# Reaching a set volume per atom in LiNbO2 (P6_3/mmc) by adjusting the strain along [11-20] under uniaxial stress

At which strain along [11-20] under uniaxial stress does the volume per atom of LiNbO2 (P6_3/mmc) come to 9.288 Å³, within 0.008 Å³? Calculations with PBEsol in VASP 6.6.1 answer this. The data set covers -3, -2, -1 and 0 % and no intermediate settings.

Starting at -3 % gives a value of 9.233 Å³.

The value so far is too low. Since stretching a crystal usually gives it more volume, the next run uses -2 %, which gives 9.289 Å³.

With the target of 9.288 Å³ met within the tolerance, the search ends.

By interpolation, the setting for exactly 9.288 Å³ is about -2.02 %.